### Selecting among crystals that contain niobium by Young's modulus

Which of 12 crystals that contain niobium reaches a Young's modulus of 372.19 GPa, within 7.00 GPa? Candidates are calculated one after another with PET-OMat-S in UPET.

The candidates and their formation energies, from earlier calculations:

| candidate | structure | formation energy (eV/atom) |
|---|---|---|
| TaNbRhRu5 | Pmm2 | -0.2117 |
| TiNbCo4 | Pmma | -0.2334 |
| Ti3NbN4 | I4/mmm | -1.5644 |
| TaNb2WP4 | Amm2 | -0.8243 |
| NbCoRu | Imma | -0.0927 |
| Hf2NbVN4 | Cm | -1.4312 |
| NbFeSb | half-Heusler | -0.3263 |
| NbP | WC type | -0.9901 |
| HfTaNbC3 | I4mm | -0.7400 |
| HfTiNbN3 | P-3m1 | -1.5110 |
| NbMnB2 | Amm2 | -0.5438 |
| NbW3Si8 | C2/m | -0.3677 |

Earlier results for crystals that contain niobium mostly pair a higher formation energy with a lower Young's modulus. The next candidate is chosen on that basis.

Starting with HfTaNbC3, the calculated Young's modulus is 440.12 GPa. The value is too high. TaNbRhRu5, whose formation energy is higher at -0.2117 eV/atom, gives 297.11 GPa. A straight line through the last two results puts the target at a formation energy of about -0.4891 eV/atom. Closest among those left is NbMnB2 (-0.5438 eV/atom), which gives 401.95 GPa. Estimating linearly, the target corresponds to a formation energy of about -0.4495 eV/atom. NbW3Si8, at -0.3677 eV/atom, is run next and gives 368.09 GPa. This is close enough to 372.19 GPa. The crystal sought has been found after four runs.